### Search over biaxial strain in the (0001) plane for a target band gap in KCd4P3 (R-3m)

Calculations with HSEsol in the unnamed code were used to establish at which biaxial strain in the (0001) plane the band gap of KCd4P3 (R-3m) comes to 0.20 eV, with a tolerance of 0.03 eV. The geometries were taken from an earlier relaxation with PBEsol. The runs are restricted to the settings -3, -1.5, 0, +1.5 and +3 %.

At 0 %, the first calculation yielded 0.53 eV. The value exceeds the target, and with a single point the direction of change is unknown. A second calculation at +1.5 % gave 0.35 eV. Joining the last two results by a straight line puts the target at roughly +2.7 %. At +3 %, the nearest available setting, the result was 0.19 eV. This is within the tolerance of the target, and the search was ended after three runs.

The runs are summarised below in chronological order.

```
strain (%)  band gap (eV)
0                    0.53
1.5                  0.35
3                    0.19
```